Which pressure gives CaCN2 (R-3m) a lattice parameter a of 3.56 Å, within 0.02 Å? Runs with PBEsol in CP2K settle it. Runs are possible only at the following settings: 0, 5, 10 and 20 GPa.

At 10 GPa the result is 3.48 Å. 0 GPa comes next, because pressure usually shortens the lattice parameters and the value so far is too low. It gives 3.68 Å. A linear estimate from the last two runs puts the target near 6.0 GPa. The closest setting, 5 GPa, gives 3.57 Å. Close enough to the target. Search finished after three runs.